**Mean nearest-neighbour distance of W3MoS8 (Pmm2) as a function of biaxial strain in the (010) plane**

We look for the biaxial strain in the (010) plane that gives W3MoS8 (Pmm2) a mean nearest-neighbour distance of 2.3982 Å, to within 0.0010 Å. Each run is a PBE+D3(BJ) calculation in GPAW. The choice of settings is fixed. Calculations can be done at -3.6, -2.4, -1.2 and 0 %, and at no other values.

We start at 0 %. The result is 2.4047 Å. Our value is too high. Because stretching a crystal usually moves its atoms apart, the search moves toward -1.2 %. That run gives 2.3975 Å. It meets the tolerance. In total the search took two runs.